The task is to find the pressure at which TaVO5 (P2_1/m) has a mean nearest-neighbour distance of 1.798 Å, to within 0.002 Å. The answer is sought through PBEsol calculations in VASP 6.6.1. Calculations are available at the following settings only: 0, 5, 10 and 20 GPa.

At 0 GPa, the starting point, the result is 1.804 Å. The value so far is too high. Since pressure usually brings the atoms closer together, the next setting is 10 GPa, which gives 1.792 Å. A linear estimate from the last two results places the target near 5.0 GPa. The closest setting that can be used is 5 GPa, which yields 1.801 Å. Between the adjacent settings 5 GPa and 10 GPa the result passes through the target of 1.798 Å, but neither value is within the tolerance. The best available is 5 GPa, at 1.801 Å. By linear interpolation the target would be reached at about 6.7 GPa.

The following table gives every run, in the sequence in which it was performed.

| pressure (GPa) | mean nearest-neighbour distance (Å) |
|---|---|
| 0 | 1.804 |
| 10 | 1.792 |
| 5 | 1.801 |